Using r2SCAN in VASP 6.6.1, I looked for the share of Ga replaced by In at which the mean nearest-neighbour distance of GaTe (single layer) equals 2.8206 Å to within 0.0100 Å. Only the following settings could be computed: 0, 33.3, 50, 83.3 and 100 %.

My first run, at 83.3 %, gives 2.7487 Å. The result is too low, and I do not yet know which way to turn. At 50 %, I get 2.6442 Å. That step went the wrong way, so I tried 100 %, on the other side. It gives 2.8238 Å. This falls within the tolerance, and I stopped there.